Aim: find the pressure at which SrTi2PbO6 (I-42m) has a lattice parameter a of 5.549 Å, within 0.007 Å, using MACE-MPA-0 in MACE 0.3.16. Settings are limited to 0, 4, 8, 12 and 16 GPa.

First run at 0 GPa: 5.593 Å. Pressure usually shortens the lattice parameters. With the current value too high, the next setting is 8 GPa, which yields 5.513 Å. A straight line through the last two runs reaches the target at about 4.4 GPa. The nearest available setting, 4 GPa, gives 5.551 Å. This is within tolerance of the target, so the search ends.